In this example we had 8 crystals that contain niobium and wanted to find one with a maximum zone-centre phonon frequency without LO shift of 602.0 cm⁻¹, within 20.0 cm⁻¹. We calculated the maximum zone-centre phonon frequency without LO shift with LDA in SIESTA, one candidate at a time.

The following table shows the volume per atom for each candidate, taken from earlier calculations.

```
candidate,volume per atom (Å³)
NbCu3S4 (P-43m),19.4
NbNiSi (half-Heusler),14.5
TaNbBi2 (Imm2),22.2
Nb2N (CdI2 type),13.3
TaNbC2 (Pmm2),11.1
NbNiPt (Imm2),13.9
NbVC (P3m1),12.1
NbMoN2 (P-3m1),10.1
```

Among crystals that contain niobium, a larger volume per atom had mostly gone together with a lower maximum zone-centre phonon frequency without LO shift in earlier results. This pattern helped us decide which candidate to try. We started with NbCu3S4. Its maximum zone-centre phonon frequency without LO shift was 441.6 cm⁻¹. The last value was too low, so we looked for a smaller volume per atom. With 14.5 Å³, NbNiSi fit, and it gave 317.9 cm⁻¹. Here the rule of thumb failed: the result for NbNiSi was further from the target than before. Other things besides the volume per atom played a part, so we went on. Since the value was too low, the next candidate needed a smaller volume per atom. We took TaNbC2 (11.1 Å³), which gave 592.0 cm⁻¹. The value lay within the tolerance, so this crystal was the one, and the search was complete after three runs.